At which shear strain between [11-20] and [1-100] does the mean nearest-neighbour distance of La2O3 (P-3m1) come to 2.4085 Å, within 0.0009 Å? We settle this by calculations with PET-MAD-S 1.6 in UPET. Calculations are available only at the following settings: 0, +1.8, +3.6 and +5.4 %.

The search opens with a run at 0 %, which gives 2.4269 Å. Starting at the limit of the range, the first run gave too high a value. The remaining settings all lie on one side of it. Of these, +3.6 % comes next. Its run gives 2.4141 Å. Following a straight line through the previous two results leads to about +5.2 %, so the next run is at +5.4 %. It gives 2.4090 Å. This is within the tolerance, so the search ends here after three runs.